Which of 9 crystals that contain mercury has a volume per atom of 26.1 Å³, within 0.6 Å³? To answer this, candidates are calculated one after another with r2SCAN in GPAW 26.7.0. The mean atomic mass is already known for each candidate and is listed in the table below.

```
candidate	mean atomic mass (u)
ZnCd4HgTe6 (Pm)	123.43
Hg3Sb2 (Pn-3m)	169.06
Hg2SeS (P-4m2)	128.05
HgPbTeSe (Pmm2)	153.59
Zn3HgS4 (P3m1)	65.62
Zn2CdHg3O6 (P3m1)	78.41
K2Hg3Ge2S8 (C2)	72.11
Cu2HgSnSe4 (I-42m)	95.28
HgTe (zinc blende)	164.09
```

The choice was guided by earlier results for crystals that contain mercury, among which those with a higher mean atomic mass mostly also have a larger volume per atom. We start with Hg3Sb2, which gives a volume per atom of 31.9 Å³. Since the value is too high, the next candidate is ZnCd4HgTe6, with a lower mean atomic mass of 123.43 u. Its result is 33.9 Å³. The result of ZnCd4HgTe6 goes against the rule of thumb and lies further from the target, so the mean atomic mass does not explain everything. The search continues. Since the value is too high, the next candidate is K2Hg3Ge2S8, with a lower mean atomic mass of 72.11 u. Its result is 26.4 Å³. The search stopped here, since this crystal gives the required value within the tolerance.